Target: a lattice parameter a of 3.847 Å for V3Ag (Cu3Au type), within 0.002 Å. Setting: pressure. Method: r2SCAN in GPAW 26.7.0. Runs can be done only at 0, 2.5, 5 and 7.5 GPa, and at no other settings.

First up is 0 GPa, giving 3.863 Å.

So far the result is too high, and pressure usually shortens the lattice parameters. That points to 5 GPa, and the run there gives 3.830 Å.

Drawing a straight line through the last two results puts the target near 2.4 GPa. We run the nearest available setting, 2.5 GPa, and get 3.846 Å.

At 2.5 GPa the result is 3.846 Å, which meets the target of 3.847 Å. That took three runs.